The aim is to find, among 14 films with (11-20) faces, a crystal with an ionisation energy of 3.86 eV, accepted within 0.10 eV. Each candidate is calculated separately with optB88-vdW, using CP2K. Before these calculations, the structures had been relaxed with a different method, PBEsol.

Previous calculations have determined the band gap of each candidate. These values are collected in the table below.

\begin{tabular}{lrrr}
\hline
candidate & crystal structure & film & band gap (eV) \\
\hline
SrHfBiSb(11-20) & R3m & 4.3 Å & 0.820 \\
BaCaF4(11-20) & R-3m & 6.2 Å & 5.323 \\
Al2SbAs(11-20) & R3m & 12.6 Å & 0.815 \\
KLuF4(11-20) & R-3m & 5.8 Å & 5.784 \\
MgZnS2(11-20) & R3m & 3.9 Å & 3.118 \\
ScAlN2(11-20) & R-3m & 9.1 Å & 0.967 \\
AgInTe2(11-20) & R-3m & 4.2 Å & 1.771 \\
TlBiTeSe(11-20) & R3m & 8.7 Å & 0.809 \\
AlTlAsP(11-20) & P3m1 & 8.2 Å & 1.181 \\
Mg3P2(11-20) & P-3m1 & 12.4 Å & 0.922 \\
SrAlGeH(11-20) & P3m1 & 4.2 Å & 0.486 \\
HfTeO(11-20) & P3m1 & 7.1 Å & 1.524 \\
SnC(11-20) & wurtzite & 7.1 Å, H-capped & 2.972 \\
LaYO3(11-20) & P3m1 & 3.8 Å & 2.760 \\
\hline
\end{tabular}

Previous results for films with (11-20) faces point to a common trend, in which candidates with a larger band gap mostly have a higher ionisation energy. This trend is used to pick the next candidate.

The first candidate is KLuF4(11-20), with a calculated ionisation energy of 8.10 eV.

The last result exceeds the target, so SrAlGeH(11-20) is calculated next, with a smaller band gap of 0.486 eV. It gives 3.84 eV.

This value matches 3.86 eV within the tolerance, so this crystal is the one that was looked for.